The target was a volume per atom of 19.934 Å³ for Mg2Ge (antifluorite), with a tolerance of 0.070 Å³, and the setting to find was the pressure. All runs used PBEsol in VASP. Runs were possible at 0, 1.5, 3 and 4.5 GPa and at no other settings.

Starting at 0 GPa, I got 21.426 Å³. Since pressure lowers the volume per atom and the current value was too high, the next run went to 1.5 GPa. That run gave 20.861 Å³. A linear estimate from the previous two points gave about 4.0 GPa. I ran the nearest available setting, 4.5 GPa, which gave 19.927 Å³. The result was within the tolerance, which ended the search after three runs.